Target: a maximum zone-centre vibration frequency of 177.8 cm⁻¹ for ZnCd2Te3 (C2), within 7.0 cm⁻¹, reached by adjusting the share of Te replaced by S. Each run is a PBEsol calculation in the unnamed code. The available settings are limited to 0, 16.7, 50, 83.3 and 100 %.

The search begins at 83.3 %, which gives 301.7 cm⁻¹. This lies above the target. For a second point, the run at 50 % gives 277.4 cm⁻¹. Not far enough yet. Continuing in the same direction, the run at 0 % gives 174.6 cm⁻¹. With this, the target of 177.8 cm⁻¹ is matched within the tolerance. The search ends here.